The goal is a minimum direct gap of 1.557 eV, within 0.200 eV. We test 8 crystals that contain caesium one by one, using PBE+D3(BJ) in SIESTA. We used structures relaxed with PBEsol.

The table lists the mean atomic mass of each candidate, which is already known.

```
candidate     structure  mean atomic mass (u)
Cs2Ag4IBrCl4         Pm                  87.2
CsRbPb2Br6       P4/mmm                 111.2
Cs2SnF6           P-3m1                  55.4
Cs2RbInF6         Fm-3m                  58.0
CsPbBr3            Pnma                 116.0
CsRbPb2Cl6       P4/mmm                  84.5
Cs3I2Br            Cmmm                 122.1
CsRbPb2I6        P4/mmm                 139.4
```

For crystals that contain caesium, mean atomic mass and minimum direct gap mostly move in opposite directions in earlier results. A higher mean atomic mass therefore suggests a smaller minimum direct gap. First, CsRbPb2Cl6: the minimum direct gap is 1.972 eV. Too high, so a crystal with a higher mean atomic mass is tried: Cs2Ag4IBrCl4, at 87.2 u, which gives 2.352 eV. The result for Cs2Ag4IBrCl4 moved away from the target, against the rule of thumb. So mean atomic mass is not all that counts. The search goes on. Since the value is too high, we try CsRbPb2Br6. Its mean atomic mass of 111.2 u is higher. The result is 1.548 eV. It meets the target within the tolerance. The search ends after three runs.